Using UPET with PET-OMat-S, we calculate the volume per atom of 13 crystals that contain niobium one at a time, until one reaches 11.40 Å³ within 0.30 Å³. Below, the candidates are listed with their mean atomic mass, which we know beforehand.

```
candidate	structure	mean atomic mass (u)
Nb4Ni3P8	P-4m2	53
NbCo2Pt	P4/mmm	101
Nb5N6	P6_3/mcm	50
Ba3NbGa3Si2O14	P321	43
TaNbWC3	P-62m	82
TaNb2WMo	Amm2	129
ZrNb3Si4	Pm	60
Nb4CrCN4	R3m	49
NbVO4	P-4m2	35
NbV2SnO8	Immm	37
NbW7	P-4m2	172
Nb2Si2Ge3C	Amm2	59
NbCo6Si2Ge4	P-6m2	61
```

Earlier results for crystals that contain niobium show that those with a higher mean atomic mass mostly have a larger volume per atom. We use this to guide the choice of candidates. We begin with NbVO4, which gives 10.45 Å³. The result is below the target. We therefore choose a candidate with a higher mean atomic mass, namely Nb5N6 at 50 u, and obtain 11.39 Å³. The result lies within the tolerance, which makes this the crystal sought. No further candidates need to be checked.